Which of 13 crystals that contain antimony has a transverse speed of sound of 2.669 km/s, within 0.050 km/s? To answer this, candidates are calculated one after another with SevenNet-l3i5 in SevenNet. The mean atomic mass is already known for each candidate and is listed in the table below.

<table>
<tr><th>candidate</th><th>mean atomic mass (u)</th></tr>
<tr><td>Al3SbAs2 (C222_1)</td><td>58.76</td></tr>
<tr><td>Sr2BiSbO6 (C2/m)</td><td>60.20</td></tr>
<tr><td>SrSb2O6 (P-31m)</td><td>47.46</td></tr>
<tr><td>Na3Ta2SbO9 (P-3m1)</td><td>46.44</td></tr>
<tr><td>Ag2Sb2Te3Se (I4/mmm)</td><td>115.13</td></tr>
<tr><td>InSb (zinc blende)</td><td>118.29</td></tr>
<tr><td>AlInSbN (R3m)</td><td>69.39</td></tr>
<tr><td>Ga5SbAs3P (R3m)</td><td>72.61</td></tr>
<tr><td>TaNb3Sb2As2 (Pmm2)</td><td>106.63</td></tr>
<tr><td>CaZrNi2Sb2 (R3m)</td><td>82.03</td></tr>
<tr><td>AlGa2InSb4 (Cm)</td><td>96.04</td></tr>
<tr><td>GaBSbAs (R3m)</td><td>69.30</td></tr>
<tr><td>Ga4SbAsP2 (I-4)</td><td>67.19</td></tr>
</table>

The choice was guided by earlier results for crystals that contain antimony, among which those with a higher mean atomic mass mostly have a lower transverse speed of sound.

The first calculation, for Ga5SbAs3P, gives 2.409 km/s. The result is below the target, so we choose a crystal with a lower mean atomic mass, namely Ga4SbAsP2 (67.19 u). It gives 2.635 km/s. Ga4SbAsP2 meets the target with 2.635 km/s, after two runs.